The runs below search for the biaxial strain in the (0001) plane that gives Si3Sn (P3m1) a density of 3.579 g/cm³, allowing 0.008 g/cm³ either way. They were done with GFN1-xTB in tblite 0.8.0. The settings covered by the runs are -1.6, -0.8, 0, +0.8 and +1.6 %. No other settings can be checked with this data.

The first setting tried is 0 %, and the result is 3.493 g/cm³. Because stretching a crystal usually lowers its density, a value that is too low tells us which side to search next. The next setting is -0.8 %, with a result of 3.534 g/cm³. A straight line through the last two runs reaches the target at about -1.68 %. The nearest available setting is -1.6 %, which gives 3.574 g/cm³. That lies close enough to the target of 3.579 g/cm³, so no further runs are needed.

Below, the runs described in this section are gathered in one table, kept in the order in which they were made.

| strain (%) | density (g/cm³) |
|---|---|
| 0 | 3.493 |
| -0.8 | 3.534 |
| -1.6 | 3.574 |